## Search over biaxial strain in the (0001) plane for a set effective hole mass of Sc4GeTe7 (P-3m1)

The effective hole mass of Sc4GeTe7 (P-3m1) should come to 0.44 mₑ (tolerance 0.01 mₑ). The biaxial strain in the (0001) plane is varied, and each setting is calculated with vdW-DF-cx in SIESTA. Calculations are limited to -0.8, 0, +0.8 and +1.6 %.

Beginning with 0 %, the value comes out at 0.39 mₑ. The value is below the target. To learn the direction, -0.8 % is tried next and gives 0.35 mₑ. Straight-line estimate: +1.00 %. The run at +0.8 %, nearest to it, yields 0.43 mₑ. Target reached, and the search ends after three runs.